The task is to find, among 11 sulfur-doped crystals, one whose change in volume per atom is 3.9 % within 0.2 %. Calculations use PBE in the unnamed code, one crystal at a time.

Known distance to the site's neighbours of the candidates, from earlier calculations, is listed below.

| candidate | crystal structure | defect | mean distance to neighbours (Å) |
|---|---|---|---|
| Mg2SiSnN4 | I-4 | S-doped, cell of 40 atoms | 2.22 |
| Sc5PN4 | R-3m | S-doped, cell of 40 atoms | 2.44 |
| SiSn | Pmma | S-doped, cell of 32 atoms | 2.75 |
| GaInSbAs | R3m | S-doped, cell of 28 atoms | 2.63 |
| Ca3TiBi2C | P-6m2 | S-doped, cell of 28 atoms | 3.37 |
| YSc4InN6 | C2 | S-doped, cell of 36 atoms | 2.51 |
| MgZn5O6 | P3m1 | S-doped, cell of 36 atoms | 2.27 |
| In4As2PN | Cm | S-doped, cell of 32 atoms | 2.72 |
| BaIF | P4/nmm | S-doped, cell of 24 atoms | 3.97 |
| Hf3NbC4 | R-3m | S-doped, cell of 32 atoms | 2.47 |
| Cs2BrCl | R-3m | S-doped, cell of 28 atoms | 3.63 |

Guide for sulfur-doped crystals, from earlier results: a larger distance to the site's neighbours mostly comes with a smaller change in volume per atom.

For S-doped GaInSbAs, the first candidate, the result is -1.7 %. Too low, so next is S-doped Mg2SiSnN4, with its smaller distance to the site's neighbours (2.22 Å). It comes out at 3.9 %. This is the crystal that was sought, and the search ends.